### Tuning the mean nearest-neighbour distance of Al2Ga3InN6 (R3) through the biaxial strain in the (11-20) plane

At which biaxial strain in the (11-20) plane does the mean nearest-neighbour distance of Al2Ga3InN6 (R3) come to 1.904 Å, within 0.001 Å? This is determined here by calculations with r2SCAN, carried out in VASP. Runs can be performed at -3, -2, -1 and 0 %, and at no settings in between.

We start at 0 %, where the calculation yields 1.928 Å.
At this point the result is too high. It is known that stretching a crystal usually moves its atoms apart. This points the search toward -2 %, where the value is 1.911 Å.
A linear estimate from the last two results places the target near -2.8 %, so the next run is at -3 %, the closest available setting. It yields 1.904 Å.
The result lies within the tolerance, and the search is complete after three runs.